# Search for a target formation energy among crystals of space group F-43m

To identify which of 14 crystals of space group F-43m has a formation energy of -0.563 eV/atom within 0.100 eV/atom, we compute the formation energy of individual candidates sequentially with PBEsol in VASP 6.6.1. The table below lists the previously known mean atomic mass of each candidate.

```
candidate   mean atomic mass (u)
MgSc4NiO8                  27.92
LaTiAlGeO6                 38.24
Li2HgSn                    83.30
FeMo4S8                    53.55
MnNiRhGe                   72.29
NaClO4                     20.41
CoNiCuSn                   74.97
Hf5SiN8                    73.76
BaCdCuPd                  104.93
CaLiAlAg                   45.47
Li2AuSn                    82.39
Co5CuSe8                   70.71
TaRuW2                    162.43
BaSrHfSnO6                 61.81
```

The choice of the next candidate is informed by earlier results for crystals of space group F-43m, in which the formation energy tends to be higher where the mean atomic mass is higher.

For the first candidate, MgSc4NiO8, the calculation yields -3.008 eV/atom. With the result too low, BaCdCuPd is selected for its higher mean atomic mass (104.93 u). Its calculated value is -0.016 eV/atom. A straight line through the last two results places the target at a mean atomic mass of about 90.85 u. Among the remaining candidates, Li2HgSn (83.30 u) comes closest and gives -0.393 eV/atom. A linear estimate places the target at a mean atomic mass of about 73.55 u. Among the candidates still available, Hf5SiN8 (73.76 u) lies nearest and returns -1.603 eV/atom. From a straight line through the last two results, a mean atomic mass of about 81.96 u is expected to meet the target. The remaining candidate nearest to this is Li2AuSn, at 82.39 u, giving -0.562 eV/atom. This crystal is therefore the one sought, and the search ends after five runs.